Question: which of 9 crystals that contain nitrogen reaches a band gap of 1.2 eV, within 0.1 eV? I compute candidates one by one using PBE in the unnamed code.

I start from the shortest interatomic distances of the candidates, which earlier calculations provide:

```
candidate    structure  shortest distance (Å)
ZrN          rock salt                  2.298
NbN          rock salt                  2.211
GaN             P6_422                  2.010
SbN          rock salt                  2.491
AlN           wurtzite                  1.902
GaN        zinc blende                  1.970
YN           rock salt                  2.453
InN           wurtzite                  2.183
AlN        zinc blende                  1.907
```

Within crystals that contain nitrogen, earlier results link a larger shortest interatomic distance to a smaller band gap in most cases. I let this steer the search.

The first candidate is InN, and its band gap comes out as 0.0 eV. Since the value falls short, I move to a smaller shortest interatomic distance and choose GaN (P6_422) (2.010 Å). The result is 1.2 eV. This is the crystal I was looking for, so the search ends here.